The target is an elastic constant C12 of 136.36 GPa, within 4.00 GPa, among 13 crystals that contain indium. Each candidate is calculated in turn with MACE-MPA-0, using MACE 0.3.16. Below, the formation energy of each candidate is given as found in earlier calculations.

```
candidate   structure  formation energy (eV/atom)
InCuAgPd3        P3m1                      -0.280
In3BN4          P-43m                      -0.011
ScAl2InO6       P-3m1                      -2.915
Ba3In2O6       I4/mmm                      -2.274
AlIn3Cd2O8       R-3m                      -1.824
Y4InN5           R-3m                      -1.335
In4AsP3          R-3m                      -0.007
Ga3In2N5          R3m                      -0.225
YScIn2N4          R3m                      -0.748
GaIn5SbAs5       P3m1                      -0.233
InAgGe2O6         R-3                      -1.444
AlIn2TlSb4      P-4m2                      -0.062
AlInSn2O6          R3                      -1.861
```

For crystals that contain indium, earlier results show that the elastic constant C12 is mostly lower where the formation energy is higher. This rule guides which candidate comes next. The first candidate is InAgGe2O6, with an elastic constant C12 of 89.24 GPa. Since the result falls short of the target, ScAl2InO6 follows, its formation energy being lower at -2.915 eV/atom. The result is 137.89 GPa. That value meets the target of 136.36 GPa, so this crystal is the one looked for.